**Matching a desired elastic constant C11 among crystals of space group R3m**

Calculations with PBEsol in the unnamed plane-wave code, one candidate at a time, are used to find which of 11 crystals of space group R3m has an elastic constant C11 of 242.07 GPa, allowing 10.00 GPa.

Previous calculations supply the starting point here, namely the volume per atom of each candidate:

```
candidate   volume per atom (Å³)
Cd3Hg2Te5                 34.298
TaMoN                     12.462
Si3GeSnC3                 13.831
AlIn3N4                   14.197
ZrTiGe                    19.625
Sc3GaInN5                 11.075
AlGa3InSb5                29.875
Ga7Sb6As                  27.696
AlGa4As2P3                21.169
Al5Sb4As                  27.876
Zn4CdTeSe4                24.470
```

The choice is guided by a trend seen in earlier results for crystals of space group R3m: those with a larger volume per atom mostly have a lower elastic constant C11. The calculation begins with Cd3Hg2Te5 and returns 64.51 GPa. The result falls short, which calls for a crystal with a smaller volume per atom. The choice falls on Zn4CdTeSe4, at 24.470 Å³, and the calculation gives 90.98 GPa. The value lies below the target. A smaller volume per atom is needed, and Si3GeSnC3, with 13.831 Å³, gives 234.06 GPa. This is within the tolerance of the target value, so this crystal is the answer.